Reaching a target strain normal to the plane for Al2AsP (R3m) by adjusting the biaxial strain in the (0001) plane

We want the strain normal to the plane of Al2AsP (R3m) to equal -0.48 %, within 0.06 %. The setting we vary is the biaxial strain in the (0001) plane. Each run is a GFN1-xTB calculation in tblite 0.8.0. Keep in mind that only a few settings are available. They are -1, -0.5, +0.5 and +1 %.

We begin at -0.5 %. The first run gives 0.30 %.
The current value is too high. Here the physics helps, since a crystal that is stretched in a plane usually gets thinner across it. The next setting is therefore +0.5 %. It gives -0.30 %.
A linear estimate from the last two runs points to about +0.80 %. We cannot use that exact value. The closest setting is +1 %, and it gives -0.58 %.
The settings +0.5 % and +1 % are neighbours. The target of -0.48 % lies between their results. Neither result is within the tolerance, though. The closer one is +1 %, with -0.58 %. A straight line between the two results reaches the target at about +0.82 %.